# Finding the strain along [0001] under uniaxial stress that gives Cu (hcp) a chosen uniaxial stress

Our target is a uniaxial stress of 4.932 GPa for Cu (hcp), with a tolerance of 0.500 GPa. The setting we vary is the strain along [0001] under uniaxial stress, and each run uses LDA in SIESTA. In this workflow the setting can take the values -1.6, -0.8, +0.8 and +1.6 % and nothing in between.

We start at −1.6 % and obtain −4.644 GPa. The current value is too low. Since more stretching needs more tensile stress, the next setting has to lie on the side that corrects this, which is +0.8 %. It gives 2.400 GPa. A linear estimate based on the last two runs points to about +1.66 %. At +1.6 %, the closest setting available, we obtain 4.766 GPa. That is close enough to 4.932 GPa to fall within the tolerance, and the search stops after three runs.